Which biaxial strain in the (001) plane gives CoCuTe4 (P2_1/c) the mean nearest-neighbour distance we want?

At which biaxial strain in the (001) plane does the mean nearest-neighbour distance of CoCuTe4 (P2_1/c) reach 2.5568 Å, to within 0.0010 Å? Calculations with PET-OMAD-S in UPET can answer that. The calculations can only be run at a fixed set of settings: -1.5, 0, +1.5 and +3 %.

Starting at +1.5 %, the calculation gives 2.5771 Å.

The result so far is too high, and physics points the way: stretching a crystal usually moves its atoms apart. Moving accordingly to -1.5 % gives 2.5567 Å. With that, the target of 2.5568 Å is met within the tolerance after two runs.